Which of these 10 sheets that contain germanium has a minimum direct gap of 1.333 eV, within 0.100 eV? The minimum direct gap is calculated with rVV10 in the unnamed plane-wave code, one candidate at a time. The table below lists the mean nearest-neighbour distance of each candidate, taken from earlier calculations.

\begin{tabular}{lrr}
\hline
candidate & form & mean nearest-neighbour distance (Å) \\
\hline
GeBiTe3 & single layer & 2.7212 \\
TiGeO3 & single layer & 1.9271 \\
Ge2SeS & 3 layers & 2.5138 \\
Ge2Sb4Te7Se & single layer & 2.9905 \\
InGeTe3 & single layer & 2.6868 \\
InGe2SbS5 & 2 layers & 2.6929 \\
Ge4NClF4 & single layer & 1.9991 \\
Ge2BrN & 2 layers & 2.1997 \\
GeSnF4 & 2 layers & 2.0181 \\
PtGeSe2S2 & single layer & 2.4714 \\
\hline
\end{tabular}

As a guide, earlier results show that sheets that contain germanium with a larger mean nearest-neighbour distance mostly have a smaller minimum direct gap.

A first calculation for GeSnF4 yields a minimum direct gap of 4.046 eV. Since the result is above the target, a crystal with a larger mean nearest-neighbour distance comes next. GeBiTe3, at 2.7212 Å, gives 1.107 eV. A linear estimate based on the last two results gives a mean nearest-neighbour distance of about 2.6671 Å. Since InGeTe3 is nearest among those left, at 2.6868 Å, it is calculated next and gives 0.708 eV. InGeTe3 breaks the rule of thumb, moving away from the target. So the mean nearest-neighbour distance is only a rough guide, and the search goes on from here. Since the result is below the target, a crystal with a smaller mean nearest-neighbour distance comes next. Ge2SeS, at 2.5138 Å, gives 1.130 eV. A straight line through the last two results puts the target at a mean nearest-neighbour distance of about 2.4306 Å. Of the candidates left, PtGeSe2S2 comes nearest, at 2.4714 Å, and gives 1.276 eV. The result falls within the tolerance, so this crystal is the answer and no more candidates need checking.